**Selecting from crystals that contain tantalum by formation energy**

The task: find, among 10 crystals that contain tantalum, a crystal whose formation energy equals -1.845 eV/atom to within 0.040 eV/atom. PBE calculations in VASP 6.6.1 handle one candidate at a time.

Each candidate comes with a known mean atomic mass, listed below.

```
candidate,structure,mean atomic mass (u)
Ta2Ga3,P4/m,114.21
Ta2Nb3N5,P-6m2,71.07
TaVN2,Amm2,64.98
TiTaNb2N4,R3m,58.83
TaAgS2,P6_3mc,88.23
TiTaCo2,P4/mmm,86.67
Ta2GaNi2,P4/mbm,109.80
Na2TaZnO4,P-6m2,44.54
Ti2Ta2CN,Cmm2,80.61
Ta7Cr3B8,P6/mmm,83.84
```

To choose candidates, we use a trend from earlier results: among crystals that contain tantalum, a higher mean atomic mass mostly comes with a higher formation energy.

TiTaCo2 comes first. Its formation energy is -0.281 eV/atom.

The result exceeds the target. Next comes Na2TaZnO4, whose mean atomic mass is lower at 44.54 u, and it yields -1.823 eV/atom.

That matches the target -1.845 eV/atom within the tolerance, and the search stops at this crystal after two runs.